For MgHg4Te4Se (I-4), the question is which strain along [110] under uniaxial stress brings the uniaxial stress to 0.41 GPa, within 0.04 GPa. Runs with PBE in VASP 6.6.1 settle it. Calculations are available only at the following settings: -1.5, -0.75, +0.75 and +1.5 %.

The first run, at +0.75 %, gives 0.20 GPa.

The value so far is too low. Since more stretching needs more tensile stress, the next setting lies on the side that corrects this, and it is +1.5 %. It gives 0.42 GPa.

The result meets the target of 0.41 GPa within the tolerance, which ends the search after two runs.

An interpolation between the runs places the exact value of 0.41 GPa at about +1.466 %.